Calculations with G0W0@PBE, run in ABINIT, can tell us at which biaxial strain in the (0001) plane the band gap of MoTe2 (P6_3/mmc) comes to 0.90 eV, within a tolerance of 0.03 eV. The crystal structures used here had been relaxed beforehand with a different method, rev-vdW-DF2. The calculations can only be carried out at a fixed set of settings, namely -1.5, 0, +1.5 and +3 %.

The first run, at 0 %, gives 1.02 eV. That is too high, and a single run does not show which way to move, so a second run is made at +3 %. It gives 0.82 eV. If the result changed in a straight line, the target would lie at about +1.8 %. The run at +1.5 %, the nearest available setting, gives 0.95 eV. Here the search comes up empty. The results for +1.5 % and +3 % lie on either side of 0.90 eV, and there is no setting between them to try. Neither is within the tolerance, though +1.5 % is the closer one, with 0.95 eV. Joining the two results with a straight line gives an estimate of about +2.1 %.